The target is a volume per atom of 15.341 Å³, within 1.000 Å³, among 14 crystals of space group P-3m1. Calculations with PET-OMat-S in UPET 0.3.1 were done for one candidate at a time. For each candidate, the known mean atomic mass is shown in the table below.

```
candidate,mean atomic mass (u)
ZrHf2O6,60
AlIr2Si2,94
Ce2ZrO6,52
Bi2SbTe3,154
SrTi2Si2,48
Rb2PtGe2,102
HfTiNbN3,60
BaCd2As2,102
Sc2InN3,41
TiAl,37
Al6CoNiRu,42
Au5Pd3Sn8,141
Ni2HgSn,109
BaMg2Bi2,121
```

Among crystals of space group P-3m1, previous results show that the volume per atom is mostly larger where the mean atomic mass is higher, so the choice was guided by the mean atomic mass.

1. First, Bi2SbTe3 was calculated, and the result is 31.975 Å³.
2. Since the result is too high, I moved to AlIr2Si2, whose mean atomic mass is lower at 94 u, and this gives 15.005 Å³.

Since this is within the tolerance, the search ended here with the crystal that was being looked for, having needed two runs.